We look for a maximum atomic spin moment of 3.2 μB, within 0.1 μB, among 10 crystals of space group P4/mmm that contain oxygen. Each candidate gets its own LDA calculation in SIESTA 5.4.2. These calculations start from structures already relaxed with PBEsol. The table lists the density of states near the Fermi level of each candidate from earlier calculations.

| candidate | DOS within 0.2 eV of the Fermi level (states/eV per atom) |
|---|---|
| Ba2NbFeO6 | 0.3 |
| SrCoCO2 | 0.7 |
| Ca2MnNiO6 | 0.8 |
| BaMn2SnO6 | 0.3 |
| Sr2MnFeO6 | 0.4 |
| SrCoNO2 | 0.8 |
| Mg2MnFeO6 | 0.4 |
| SrCoAsO2 | 1.1 |
| SrCoPO2 | 0.8 |
| Ca2MnZnO6 | 0.8 |

We rely on a trend seen in crystals of space group P4/mmm that contain oxygen. There, the maximum atomic spin moment is mostly smaller when the density of states near the Fermi level is higher. The trend applies only to crystals of space group P4/mmm that contain oxygen.

1. For the first candidate, Ca2MnNiO6, the maximum atomic spin moment is 2.0 μB.
2. Too low. Next comes Sr2MnFeO6, whose density of states near the Fermi level is lower at 0.4 states/eV per atom. Its result is 2.8 μB.
3. Below target. We move to a lower density of states near the Fermi level and calculate Ba2NbFeO6, at 0.3 states/eV per atom. This gives 3.2 μB.

This is within the tolerance. The search is complete.